The goal is a mean nearest-neighbour distance of 2.59 Å, within 0.02 Å, among 10 crystals of three elements. Each candidate is calculated in turn, using PET-OMat-S in UPET 0.3.1. Each candidate's mean atomic mass is known beforehand and given below.

| candidate | structure | mean atomic mass (u) |
|---|---|---|
| Al2AuPd | Heusler | 89 |
| HfNbNi2 | P4/mmm | 97 |
| NiCu2Ir | P3m1 | 95 |
| In3AsP2 | P-4m2 | 80 |
| Co4PdPt3 | Pmmm | 116 |
| Fe3SO6 | R3 | 30 |
| Nb4CN4 | I4/m | 49 |
| Al6SbAs5 | Cm | 55 |
| HfCo4Ge6 | I-42m | 77 |
| AlGa3P4 | I-42m | 45 |

Guiding the search is a trend seen earlier in crystals of three elements, whose members with a higher mean atomic mass mostly show a larger mean nearest-neighbour distance. Starting from Al6SbAs5, the calculated mean nearest-neighbour distance is 2.50 Å. The value lies below the target. Next is In3AsP2, whose mean atomic mass of 80 u is higher, and it gives 2.60 Å. Here the search ends, since this is the crystal that was looked for.